The strain along [1-100] under uniaxial stress giving La2FeBiO6 (R-3) a volume per atom of 14.335 Å³ (within 0.006 Å³) is sought. Each run uses PBEsol in Quantum ESPRESSO. Runs are available only at -1.6, -0.8, 0, +0.8 and +1.6 %.

The first calculation, at 0 %, gives 14.291 Å³. +1.6 % was chosen next because stretching a crystal usually gives it more volume and the value so far is too low. It gives 14.352 Å³. A line through the last two results gives about +1.15 %. Nearest setting is +0.8 %, result 14.324 Å³. Search ends without a match. The target, 14.335 Å³, falls between the results for the adjacent settings +0.8 % and +1.6 %, and both miss the tolerance. +0.8 % comes closest with 14.324 Å³. A straight line between them crosses the target near +1.11 %.